**Finding a crystal with a chosen Debye temperature among crystals that contain antimony**

The target is a Debye temperature of 269.4 K, within 4.0 K, among 10 crystals that contain antimony. Calculations with PBEsol+D3 in SIESTA were done for one candidate at a time. For each of the candidates, the mean nearest-neighbour distance is known from previous calculations. These values are given below.

```
candidate     structure  mean nearest-neighbour distance (Å)
Al3SbAsP           P3m1                                2.450
GaSb        zinc blende                                2.648
CsKAgSbCl6        F-43m                                2.810
CuSbN2            I-42d                                2.038
GaAlSb2            P3m1                                2.655
Al2SbAs            P3m1                                2.521
AlInSbP            P3m1                                2.491
K2BiSbO6             R3                                2.169
InSb        zinc blende                                2.819
Ga2SbP            P-4m2                                2.459
```

For crystals that contain antimony, earlier results suggest that a larger mean nearest-neighbour distance usually goes with a lower Debye temperature. This trend helped to decide which candidate to try next.

The search started with Al2SbAs, giving a Debye temperature of 320.0 K.

The value is above the target, so the next candidate has a larger mean nearest-neighbour distance. This is CsKAgSbCl6 (2.810 Å), which gives 222.5 K.

The last two results give a linear estimate of about 2.671 Å for the mean nearest-neighbour distance. Among those left, GaAlSb2 comes nearest at 2.655 Å, and its result is 267.3 K.

This is within the tolerance, so this crystal is the one that was being looked for.